To find which of 12 crystals that contain arsenic reaches a maximum zone-centre phonon frequency without LO shift of 238.4 cm⁻¹ within 20.0 cm⁻¹, the candidates are calculated one by one with PET-MAD-S 1.6 in UPET. The following table gives the known mean atomic mass of every candidate.

\begin{tabular}{lr}
\hline
candidate & mean atomic mass (u) \\
\hline
YAl2InAs4N8 (Cm) & 41.84 \\
BaCu2AsP (I4mm) & 74.06 \\
Al4SbAs2P (P3m1) & 51.31 \\
In3AsPN (Imm2) & 77.39 \\
PtAs2 (Pa-3) & 114.97 \\
Ca3Ag3AsP2 (P-6) & 64.52 \\
Al3Ga2As5 (I-4m2) & 59.50 \\
AlInBiAs (P3m1) & 106.43 \\
BaAsH (R3m) & 71.09 \\
BeGeAs2 (R3m) & 57.87 \\
Y2Al3As2 (C2/m) & 58.37 \\
GaSbAs2 (P-4m2) & 85.33 \\
\hline
\end{tabular}

Among crystals that contain arsenic, a higher mean atomic mass has mostly gone with a lower maximum zone-centre phonon frequency without LO shift in earlier results, and the choice of candidates follows this.

For Y2Al3As2, the first candidate, the maximum zone-centre phonon frequency without LO shift comes out as 282.8 cm⁻¹.

Since the value is too high, a crystal with a higher mean atomic mass is chosen next. This is Al3Ga2As5, with 59.50 u, and it gives 393.3 cm⁻¹.

The result for Al3Ga2As5 moved away from the target, against the rule of thumb, so mean atomic mass is not all that counts. The search continues. To bring the value down, the next candidate is Ca3Ag3AsP2, whose mean atomic mass is higher at 64.52 u. The result is 250.5 cm⁻¹.

This meets the target: Ca3Ag3AsP2 gives 250.5 cm⁻¹, reached after three runs.